Selection by band gap within a set of crystals that contain caesium

The aim was to find, among 10 crystals that contain caesium, a crystal whose band gap equals 2.086 eV to within 0.200 eV. Each candidate was calculated in turn using r2SCAN in GPAW. The formation energy of each candidate, as obtained in earlier calculations, appears in the table below.

```
candidate	formation energy (eV/atom)
Cs2AgBiBr6 (Fm-3m)	-1.43
Cs3RbGa4S8 (C2)	-1.26
CsLiS (P6_3/mmc)	-1.33
Cs4HgP2 (R-3m)	-0.49
CsCaBr3 (cubic perovskite)	-2.37
Cs4Sn3S3 (Fmm2)	-0.74
CsTaSe3 (P6_3mc)	-1.18
CsTlICl (P4mm)	-1.53
Cs2AgAuBr5Cl (Fmm2)	-1.21
CsCl (CsCl type)	-2.25
```

Earlier data for crystals that contain caesium suggest that the formation energy and the band gap vary in opposite directions: where the formation energy is higher, the band gap is mostly smaller. The choice of candidates followed this pattern.

We began with Cs3RbGa4S8, for which the band gap was calculated to be 3.704 eV.

The result lies above the target. The next candidate, Cs4Sn3S3, has a higher formation energy (-0.74 eV/atom) and gave 0.000 eV.

Linear estimation from the two most recent results points to a formation energy of about -1.03 eV/atom. Among the remaining crystals, CsTaSe3, with -1.18 eV/atom, is closest and gave 0.272 eV.

To raise the value, a candidate with a lower formation energy was selected. Cs2AgAuBr5Cl, with -1.21 eV/atom, gave 0.617 eV.

On the basis of the results obtained so far and the rule that guided the search, the sought crystal should have a formation energy between -1.26 eV/atom and -1.21 eV/atom. None of the untried candidates falls within this range. The closest value found was that of Cs2AgAuBr5Cl, at 0.617 eV.